The search covers 13 crystals that contain oxygen, looking for one with an electronic permittivity of 4.36, within 0.07. Each candidate is calculated separately with r2SCAN in the unnamed plane-wave code.

The table shows the band gap for every candidate, taken from earlier calculations.

| candidate | structure | band gap (eV) |
|---|---|---|
| BPO4 | I-4 | 8.261 |
| SrHfO3 | R-3 | 5.215 |
| Ac2BrClO2 | P4mm | 4.847 |
| NbAsO4 | P-1 | 2.610 |
| TaNbAg2O6 | R-3 | 1.890 |
| SnO2 | C2/m | 1.834 |
| MgTiZnSnO6 | R3 | 3.304 |
| Cs3KTl4O4 | P1 | 1.726 |
| Ge2N2O | Cmc2_1 | 3.394 |
| SrZn2O3 | Immm | 1.873 |
| Ba2SrCaNb2O9 | P-3m1 | 3.435 |
| AlBO3 | R-3c | 6.855 |
| LaAgO2 | P6_3/mmc | 3.314 |

Within crystals that contain oxygen, earlier results link a larger band gap to a lower electronic permittivity in most cases. That link steers the choice.

The first candidate is BPO4, with an electronic permittivity of 2.53. The value falls short, which calls for a smaller band gap. Next comes Ba2SrCaNb2O9, with 3.435 eV, and it yields 4.16. A straight line through the last two results puts the target at a band gap of about 2.843 eV. Of the crystals left, NbAsO4 comes nearest, at 2.610 eV, and gives 4.84. A straight-line estimate from the last two runs calls for a band gap of around 3.192 eV. Next comes MgTiZnSnO6, the nearest remaining candidate at 3.304 eV, which gives 4.40. That matches the target of 4.36 within the tolerance, so the search ends with this crystal.